**Finding the pressure that gives BaSi2 (P-3m1) a set lattice parameter c**

The task: find the pressure that gives BaSi2 (P-3m1) a lattice parameter c of 5.1198 Å, within 0.0080 Å. We calculate with PBEsol in VASP. Our data set gives results at 0, 1, 2 and 4 GPa only.

The search starts at 0 GPa, with a result of 5.2114 Å. Physics points the way here: pressure usually shortens the lattice parameters. With the value too high, we pick 2 GPa. The result is 5.1216 Å. This is close enough. We end the search here.